For BaTiO3 (P6_3/mmc), the strain along [1-100] under uniaxial stress was sought at which the mean nearest-neighbour distance equalled 2.1368 Å to within 0.0010 Å. All runs used PET-MAD-S 1.6 in UPET. Only the settings -2, -1, 0, +1 and +2 % were available for runs.

The search started at 0 %, which gave 2.1399 Å. Because stretching a crystal usually moves its atoms apart, and because the value so far was too high, the search continued with -1 %. This run gave 2.1331 Å. Between the neighbouring settings -1 % and 0 % the result crossed 2.1368 Å, but no available setting came within the tolerance. The best result was 2.1399 Å, from 0 %. A linear estimate placed the crossing near -0.5 %.